Calculations with PBEsol in GPAW are used to find the strain along [010] under uniaxial stress that brings the maximum atomic spin moment of FeNiB2 (Amm2) to 0.88 μB, within 0.01 μB. Calculations are available only at the following settings: -2, -1, 0, +1 and +2 %.

The search begins at 0 %, with a result of 0.91 μB. A second run is needed to find the direction, since the value is too high. At -2 % it gives 0.74 μB. With the target between the values at -2 % and 0 %, the search moves to -1 %, which gives 0.84 μB. Neither -1 % nor 0 % gives a result within the tolerance, although the target of 0.88 μB lies between their results and no setting exists between them. The closer of the two is 0 %, with 0.91 μB. Linear interpolation puts the target near -0.4 %.